In this exercise I search 13 indium-doped crystals for a substitution energy of 1.311 eV, within 0.060 eV, calculating one candidate at a time with SevenNet-l3i5 in SevenNet 0.13.0. The table below lists the distance to the site's neighbours of each candidate, taken from earlier calculations.

| candidate | crystal structure | defect | mean distance to neighbours (Å) |
|---|---|---|---|
| AlCoCu | half-Heusler | In-doped, cell of 24 atoms | 2.4706 |
| SnPb2Se3 | P-3m1 | In-doped, cell of 24 atoms | 3.0477 |
| Zn2AlCuTe4 | I-42m | In-doped, cell of 40 atoms | 2.8272 |
| BiSbTe3 | – | In-doped, sheet, cell of 20 atoms | 3.0514 |
| Cd2HgS3 | Imm2 | In-doped, −0.75% biaxial strain in the (001) plane, cell of 30 atoms | 2.5113 |
| Cr2CuSe4 | spinel | In-doped, cell of 28 atoms | 2.5999 |
| HfTiO4 | Pmc2_1 | In-doped, cell of 24 atoms | 2.1224 |
| SiGeSn2O8 | Cmmm | In-doped, cell of 48 atoms | 2.1392 |
| NbSnS2 | P6_3/mmc | In-doped, cell of 32 atoms | 2.8296 |
| Mg2GeSnO6 | R3 | In-doped, cell of 40 atoms | 2.2010 |
| HfPbO3 | Pbam | In-doped, cell of 40 atoms | 2.4557 |
| Nb3Al5 | Pmmm | In-doped, cell of 32 atoms | 2.9493 |
| GaS | – | In-doped, sheet, cell of 36 atoms | 2.5395 |

Among indium-doped crystals, earlier results show that a larger distance to the site's neighbours mostly comes with a lower substitution energy. So I use the distance to the site's neighbours to decide which candidate to try.

I start with In-doped Nb3Al5. The calculation gives 0.712 eV. The result is below the target. I therefore choose In-doped NbSnS2, with a smaller distance to the site's neighbours of 2.8296 Å, and get -0.107 eV. Against the rule of thumb, In-doped NbSnS2 takes me further from the target. The distance to the site's neighbours alone does not decide the result, and I go on. Since the value is too low, I move to In-doped GaS, whose distance to the site's neighbours is smaller at 2.5395 Å. The result is 0.292 eV. Since the value is too low, I move to In-doped HfPbO3, whose distance to the site's neighbours is smaller at 2.4557 Å. The result is 0.686 eV. This is too low, so I take a crystal with a smaller distance to the site's neighbours next: In-doped Mg2GeSnO6, whose distance to the site's neighbours is 2.2010 Å. It gives 1.298 eV. So this crystal is the one I wanted, and I stop here.